We have 13 crystals of space group I-4 to choose from. We want one with a band gap of 1.627 eV, give or take 0.200 eV. Each candidate is calculated in turn with LDA in Quantum ESPRESSO 7.5. We did not relax the structures with the same method. That step was done with PBE.

Each candidate comes with a known mean atomic mass, listed here:

```
candidate   mean atomic mass (u)
Al2GaInN4                     37
Pd16SbPI2                    105
Hf2SiGeO8                     49
Hf5GeN8                       77
Cu2SnPbSe4                    96
SrHfTiPbO6                    62
SiO2                          20
ZrHfGe2O8                     45
ZnAg2SiSe4                    78
Cu2SiPbSe4                    85
Mg4NbInO8                     31
AlIn4As5                      86
Cu2GePbSe4                    90
```

Earlier results for crystals of space group I-4 link the two properties the opposite way: a higher mean atomic mass mostly comes with a smaller band gap. This holds for crystals of space group I-4, and we use it to guide the choice.

First candidate: SrHfTiPbO6. Its band gap is 2.527 eV. Too high. The next candidate should have a higher mean atomic mass. We choose Hf5GeN8, whose mean atomic mass is 77 u, and get 1.692 eV. So the search ends here, after two runs. This is the crystal we wanted.